## Search over strain along [0001] under uniaxial stress for the target mean nearest-neighbour distance of Nb3Co7Mo3 (R3m)

The question is which strain along [0001] under uniaxial stress gives Nb3Co7Mo3 (R3m) a mean nearest-neighbour distance of 2.489 Å, within 0.001 Å. It was answered by calculations with MACE-MPA-0 in MACE. Bear in mind that we can only look at -2, -1, 0, +1 and +2 %, since those are the settings for which runs can be done here.

A first calculation at 0 % yields 2.484 Å. The value so far is too low. Since stretching a crystal usually moves its atoms apart, the next setting to try is +2 %, which gives 2.493 Å.

A straight-line estimate through the last two runs lands at about +1.1 %. Since +1 % is the nearest available setting, that was run next, giving 2.488 Å. That meets the target within the tolerance, which ends the search after three runs.